Target: a density of 10.1 g/cm³ for PdSe2 (Pa-3), within 0.1 g/cm³. The share of Pd replaced by Pt is varied, and each run is calculated with PBEsol in VASP 6.6.1. Calculations are available only at 0, 25, 50, 75 and 100 %.

At 25 %, the first run yields 8.2 g/cm³. This is too low, and one run does not show which way to go. A second run at 50 % gives 8.9 g/cm³. The last two runs, joined by a straight line, point to about 93 %. The nearest setting, 100 %, gives 10.1 g/cm³. With the target of 10.1 g/cm³ met within tolerance, no further run is needed. The search took three runs.